# Dependence of the lattice parameter c of WMo3Te2Se6 (Pm) on share of Se replaced by S

Target: a lattice parameter c of 13.02 Å ± 0.02 Å for WMo3Te2Se6 (Pm). Parameter varied: share of Se replaced by S. Method: SevenNet-l3i5+D3(BJ), SevenNet. No setting other than 0, 33.3, 83.3 and 100 % can be used in the runs.

The first run is made at 0 % and gives 13.16 Å.

The first run used an end setting of the range and its result was too high, so only settings on one side remain. The next is 33.3 %, which gives 13.03 Å.

That lies within the tolerance, and no further runs are needed.